What we set out to find was the biaxial strain in the (111) plane that brought the density of InAs (zinc blende) to 5.471 g/cm³ within 0.010 g/cm³, using GFN1-xTB calculations in tblite. Only the settings -1.2, 0, +1.2 and +2.4 % are admissible for the calculations.

We started at 0 % and got 5.595 g/cm³. At this point the value was too high. We knew that stretching a crystal usually lowers its density, so we moved to +2.4 %, which gave 5.470 g/cm³. This was close enough to 5.471 g/cm³, so no further runs were needed.